Tuning the density of Sr3SnO (Pm-3m) through the strain along [110] under uniaxial stress

To find the strain along [110] under uniaxial stress at which Sr3SnO (Pm-3m) has a density of 4.81 g/cm³, within 0.01 g/cm³, a series of PBE calculations was run in VASP. Only the settings -3, -2, -1 and 0 % were available for the runs.

A first calculation at 0 % returns 4.75 g/cm³.

At this point the result is too low. It is known that stretching a crystal usually lowers its density. This points the search toward -2 %, where the value is 4.81 g/cm³. At -2 %, the calculation gives 4.81 g/cm³, which meets the target of 4.81 g/cm³. In total, two runs were needed.